Goal: among 12 crystals that contain fluorine, one with a band gap of 4.472 eV, within 0.200 eV. Candidates run one by one with vdW-DF in SIESTA 5.4.2. Known mean atomic mass of the candidates:

| candidate | mean atomic mass (u) |
|---|---|
| CaF2 (rutile) | 26.02 |
| Cs2PtF6 (Fm-3m) | 63.88 |
| BaF2 (fluorite) | 58.44 |
| CaF2 (Pnma) | 26.02 |
| CaLiAlF6 (P312) | 20.89 |
| CaF2 (P4/mmm) | 26.02 |
| CaF2 (Pmc2_1) | 26.02 |
| Rb2SiF6 (Fm-3m) | 34.78 |
| PbF2 (fluorite) | 81.73 |
| CaF2 (fluorite) | 26.02 |
| CaLiAlF6 (P-31c) | 20.89 |
| Na2LiAg2F5 (Imm2) | 36.37 |

The choice is guided by earlier results for crystals that contain fluorine: where the mean atomic mass is higher, the band gap is mostly smaller.

First candidate: CaLiAlF6 (P-31c), band gap 7.596 eV. This is too high, so a crystal with a higher mean atomic mass is taken next: BaF2, whose mean atomic mass is 58.44 u. It gives 6.583 eV. To bring the result down, PbF2 was tried, having a higher mean atomic mass of 81.73 u. It gives 4.490 eV. This crystal meets the target of 4.472 eV within tolerance. Search ends.